Among 10 crystals that contain strontium, one with an elastic constant C44 of 40 GPa, within 3 GPa, is sought. The elastic constant C44 is calculated for one candidate at a time at the PBEsol level with VASP 6.6.1. Below, the candidates are given with the mean nearest-neighbour distance known from earlier calculations.

```
candidate	mean nearest-neighbour distance (Å)
SrMgSe2 (R-3m)	2.86
SrSb2O6 (P-31m)	2.07
SrCd2Sb2 (P-3m1)	2.96
Sr2NbAlO6 (Fm-3m)	2.08
SrCaMn2O6 (Fm-3m)	2.03
Sr2ScTaO6 (P4/mmm)	2.13
SrSnO3 (cubic perovskite)	2.20
SrCa2AsN (P4/mmm)	2.59
SrIr2 (cubic Laves)	2.86
SrCrO2 (P4/mmm)	2.11
```

Among crystals that contain strontium, a lower elastic constant C44 has mostly been found together with a larger mean nearest-neighbour distance in earlier work. The selection is guided accordingly.

For SrMgSe2, chosen as the starting candidate, the elastic constant C44 is found to be 35 GPa.

The result lies below the target, and the next candidate is therefore SrSnO3, whose mean nearest-neighbour distance is smaller at 2.20 Å. A value of 83 GPa is obtained.

Since this result is too high, a crystal with a larger mean nearest-neighbour distance is selected next: SrCa2AsN, with 2.59 Å, which gives 40 GPa.

The target of 40 GPa is thus met by this crystal, and no further candidates were examined.